Search for the strain along [100] under uniaxial stress at which HfTi2N3 (Immm) reaches a target uniaxial stress

Which strain along [100] under uniaxial stress gives HfTi2N3 (Immm) a uniaxial stress of −9.6 GPa, within 1.0 GPa? This is determined with PBE in VASP. The settings open to calculation are -2.4, -1.2, +1.2 and +2.4 %, and no others.

Starting at +2.4 % gives 9.3 GPa.

So far the result is too high, and because more stretching needs more tensile stress, the search moves to +1.2 %: 4.8 GPa.

Taking the last two runs as a straight line, the target falls at about −2.6 %. The closest setting available, −2.4 %, yields −10.2 GPa.

That is close enough to the target, so the search stops here.